### Finding the biaxial strain in the (001) plane that gives Si2GeO6 (C222) a target band gap

This search asks which biaxial strain in the (001) plane gives Si2GeO6 (C222) a band gap of 4.43 eV, within 0.01 eV. The calculations are done with PBE in the unnamed code. Runs can be done at 0, +0.75, +1.5 and +2.25 %, but not at any setting in between or beyond.

We start at 0 % and get 4.46 eV.

The first run used the setting at one end of the range, and its value came out too high. That leaves only settings on one side, so the next run uses +1.5 %. It gives 4.39 eV.

A straight line through the last two runs reaches the target at about +0.64 %. The nearest available setting is +0.75 %, which gives 4.43 eV.

This lies within the tolerance, and we stop here after three runs.